The question for this part of the work was which of 12 films that contain silver reaches an electron affinity of 3.7 eV, within 0.1 eV. We answered it with r2SCAN calculations in VASP, one candidate after another. We took the crystal structures as relaxed earlier with PBEsol.

As a starting point, the band gap of each candidate, obtained in earlier calculations, is given in the table below.

```
candidate	crystal structure	film	band gap (eV)
Li3AgPCl(11-20)	R3m	14.2 Å	1.84
AgAuSe2(010)	–	8 Å, Ag at the surface	0.28
TaAgO3(11-20)	R-3c	5.5 Å	2.59
AgBiPI(11-20)	R3m	8.1 Å	0.86
CuAgS(010)	Cmcm	13.5 Å	0.45
Li2AgCl3(010)	Immm	13.1 Å	3.49
BaAlAgH6(110)	F-43m	10.8 Å	1.01
Ag2GeS3(100)	Cmc2_1	5.8 Å	1.86
AgAsO2(001)	C2	18.9 Å	2.55
Ag2S(100)	Cmcm	9.3 Å	1.76
AgHF2(11-20)	R-3m	9.3 Å	2.18
GaAgSe2(110)	I-42d	6.3 Å	1.62
```

Within films that contain silver, earlier results show the band gap and the electron affinity moving in opposite directions for the most part, with a larger band gap mostly meaning a smaller electron affinity, and this informed the order of the search.

Our starting point was AgBiPI(11-20), for which the calculation gave 4.2 eV. This is too high, so we turned next to a crystal with a larger band gap, namely GaAgSe2(110), whose band gap is 1.62 eV. It gave 4.4 eV. Contrary to the trend we had relied on, GaAgSe2(110) moved the result away from the target, which tells us that more than the band gap is at work. We went on with the search. Since the value lay above the target, the next candidate was AgAsO2(001), which has a larger band gap of 2.55 eV, and its calculation returned 2.7 eV. Following a straight line through the previous two results, we looked for a band gap near 2.00 eV. The best match left was Ag2GeS3(100), with 1.86 eV, and it gave 4.0 eV. From a linear estimate based on the last two results we expected the target near a band gap of 2.02 eV, so we took AgHF2(11-20), the closest remaining candidate at 2.18 eV, and obtained 3.8 eV. With this result the sought crystal had been found, and no further candidates were examined.